The goal is the biaxial strain in the (0001) plane that brings the maximum zone-centre phonon frequency without LO shift of B2SbAs (P3m1) to 656 cm⁻¹, within 1 cm⁻¹. We calculate with PET-OMAD-S in UPET 0.3.1. A run is possible at -2.4, -1.6, -0.8 and 0 %, and at no setting in between or beyond.

The search begins at 0 %, which gives 652 cm⁻¹. The search opens at the extreme setting, and the result falls short of the target. Settings on one side are all that is left, and the next run, at -1.6 %, yields 662 cm⁻¹. A linear estimate from the last two runs puts the target near -0.64 %. We run at -0.8 %, the closest setting available, and obtain 656 cm⁻¹. The result is close enough to the target, and no further run is needed.